Finding the pressure that gives Cd (hcp) the wanted c-axis Drude plasma energy

We seek the pressure at which Cd (hcp) attains a c-axis Drude plasma energy of 9.420 eV to within 0.040 eV, determining it through PBEsol calculations in VASP. Because runs can be performed only at 0, 2, 4 and 8 GPa, the discussion that follows is confined to these settings.

The opening run is made at 4 GPa and returns 9.129 eV. The first value undershoots, and to learn which way to proceed a run at 8 GPa is added, which gives 9.440 eV.

As this result falls within the tolerance around the target of 9.420 eV, the search stopped at this point. Interpolated between the runs, the setting for a value of precisely 9.420 eV is about 7.74 GPa.